# Finding the right elastic constant C12 among crystals of space group I4/mmm that contain sulfur

To find which of 13 crystals of space group I4/mmm that contain sulfur has an elastic constant C12 of 13 GPa within 1 GPa, we run PET-OMat-S calculations in UPET, one candidate at a time.

The formation energy of every candidate is already known from earlier calculations. The table below collects these values.

\begin{tabular}{lr}
\hline
candidate & formation energy (eV/atom) \\
\hline
BaCu2S2 & -0.93 \\
Cu2PbS2 & -0.25 \\
Ga2TeS2 & 0.00 \\
Li6SeS2 & -1.33 \\
CdCu2S2 & -0.12 \\
Pb5Te4S & -0.41 \\
K6SeS2 & -1.08 \\
Sr2MnS4 & -1.34 \\
Zn5Te4S & -0.22 \\
SrCu2S2 & -0.91 \\
Sn5Te4S & -0.29 \\
CaCu2S2 & -0.85 \\
Hg5Te4S & 0.02 \\
\hline
\end{tabular}

Among crystals of space group I4/mmm that contain sulfur, earlier results indicate that the formation energy and the elastic constant C12 tend to rise together. This is used to guide the choice.

The search opens with CaCu2S2, and its elastic constant C12 is 37 GPa. The last result is too high, which points to a crystal with a lower formation energy. For K6SeS2, with −1.08 eV/atom, we get 13 GPa. That makes it the crystal the search was after, and it ends after two runs.